Tuning the ionisation energy of GaSe (single layer) by strain along the line at right angles to a shortest lattice vector under uniaxial stress

Aim: find the strain along the line at right angles to a shortest lattice vector under uniaxial stress at which GaSe (single layer) has an ionisation energy of 6.02 eV (tolerance 0.01 eV). Method: r2SCAN+D3(BJ)-ATM, run in the unnamed plane-wave code. Only -3, -1.5, 0, +1.5 and +3 % can be run, and nothing else is available.

Starting at 0 % gives 6.05 eV. That is above the target. With only one point the direction is unclear, so a second run at −1.5 %, giving 6.07 eV. The value moved the wrong way. Switched to the opposite side, +1.5 %, which gives 6.02 eV. Inside the tolerance, so search finished. Total: three runs.